Screening films that contain arsenic for a wanted ionisation energy

This search covers 11 films that contain arsenic and looks for an ionisation energy of 5.136 eV within 0.040 eV, using PBEsol as implemented in GPAW for one candidate after another. Earlier calculations give the mean nearest-neighbour distance for each candidate, as listed below.

| candidate | crystal structure | film | mean nearest-neighbour distance (Å) |
|---|---|---|---|
| GaAlAs2(11-20) | R3m | 6.0 Å | 2.4532 |
| InAs(110) | zinc blende | 12.9 Å | 2.6182 |
| LiInAsCl(11-20) | R3m | 4.2 Å | 2.4152 |
| AlGa2As2P(11-20) | P3m1 | 4.0 Å | 2.3631 |
| B6As(0001) | R-3m | 7.9 Å | 1.7450 |
| BaGa2As2(010) | P2_1/c | 9.9 Å | 2.5742 |
| CdAs(010) | Pbca | 11.7 Å | 2.5473 |
| AlInSbAs(11-20) | R3m | 6.5 Å | 2.5454 |
| In3As2P(100) | Imm2 | 8.5 Å | 2.5572 |
| AlIn2Sb2As(11-20) | P3m1 | 8.9 Å | 2.6288 |
| In3SbAsP(11-20) | P3m1 | 4.3 Å | 2.5721 |

Among films that contain arsenic, a larger mean nearest-neighbour distance mostly goes with a lower ionisation energy, according to earlier results. This tells us where to look first.

We start with InAs(110), which gives 4.863 eV. Since we fell short, we look for a smaller mean nearest-neighbour distance. GaAlAs2(11-20), at 2.4532 Å, gives 5.211 eV. A straight line through the last two results puts the target at a mean nearest-neighbour distance of about 2.4888 Å. Of the candidates left, AlInSbAs(11-20) comes nearest (2.5454 Å), and it gives 4.956 eV. No crystal was found in this search. The rule we followed, read together with the values calculated so far, puts the mean nearest-neighbour distance of the wanted crystal between 2.4532 Å and 2.5454 Å. We have no untried candidate in that interval, so the search stops. Of everything computed, GaAlAs2(11-20) came nearest, with 5.211 eV.